Which of 12 films that contain sulfur has a surface energy of 0.38 J/m², within 0.02 J/m²? I calculated the surface energy with PET-OMAD-S in UPET 0.3.1, one candidate at a time. Earlier calculations give the mean nearest-neighbour distance of all candidates, as listed below.

| candidate | crystal structure | film | mean nearest-neighbour distance (Å) |
|---|---|---|---|
| CuAgAs2S2(100) | Pmn2_1 | 5.8 Å | 2.25 |
| Zn2SeS(11-20) | R3m | 5.8 Å | 2.30 |
| LiAlS2(11-20) | R3m | 7.6 Å | 2.22 |
| Mg2ZnTe2S(11-20) | P3m1 | 6.5 Å | 2.52 |
| In2CS(11-20) | R3m | 3.8 Å | 2.20 |
| CoS(10-10) | NiAs type | 5.7 Å | 2.21 |
| Ba2Ag2CS(11-20) | P-6m2 | 4.3 Å | 2.34 |
| SnPbTeS(11-20) | R3m | 8.6 Å | 2.75 |
| Zr2SN2(11-20) | P6_3/mmc | 7.1 Å | 2.17 |
| Cd2SeS(11-20) | P3m1 | 4.3 Å | 2.48 |
| MgHg2SeS2(11-20) | P3m1 | 8.4 Å | 2.47 |
| AlTlSeS(11-20) | R3m | 5.5 Å | 2.48 |

I relied on a trend seen in earlier results for films that contain sulfur: where the mean nearest-neighbour distance is larger, the surface energy mostly falls. For the first candidate, Cd2SeS(11-20), the surface energy is 0.30 J/m². Too low, so I looked for a smaller mean nearest-neighbour distance and took Ba2Ag2CS(11-20) (2.34 Å). The result is 0.37 J/m². I therefore take this crystal as the answer to the search, after two runs in total.